This entry follows a search through 17 crystals that contain rhenium for a formation energy of 0.145 eV/atom, within 0.030 eV/atom. Each candidate is calculated in turn with rev-vdW-DF2, using VASP. We already have the mean atomic mass for all candidates, as shown here:

\begin{tabular}{lr}
\hline
candidate & mean atomic mass (u) \\
\hline
VReSe4 (P-6m2) & 92.2 \\
TaReSe4 (P-6m2) & 113.8 \\
ReWTe2S2 (Pmn2\_1) & 114.9 \\
ReMoS4 (Pm) & 68.4 \\
ReMoTe4 (P-3m1) & 132.1 \\
ReWSe2S2 (Pm) & 98.7 \\
ReMo3Se8 (Pmm2) & 92.2 \\
Re4Te5SeS2 (Pm) & 127.2 \\
ReTeS (Pm) & 115.3 \\
ReWS4 (Cm) & 83.0 \\
Re2Te3Se (P3m1) & 139.0 \\
ReSnTe2S2 (P3m1) & 104.0 \\
ReMo3Te4Se4 (Pm) & 108.4 \\
LiAuReCl6 (R3) & 67.0 \\
Na2ReI6 (R-3) & 110.4 \\
TiReS4 (P-6m2) & 60.4 \\
TiReMo2Te8 (Pmm2) & 120.6 \\
\hline
\end{tabular}

For crystals that contain rhenium, earlier results point to a rule: a higher mean atomic mass usually means a higher formation energy. That guides the choice of candidates.

The first candidate is TaReSe4, with a formation energy of -0.468 eV/atom.

Since that is too low, we pick Re2Te3Se, whose mean atomic mass is higher at 139.0 u. Its result is 0.160 eV/atom.

This crystal is the one we were after, and the search ends.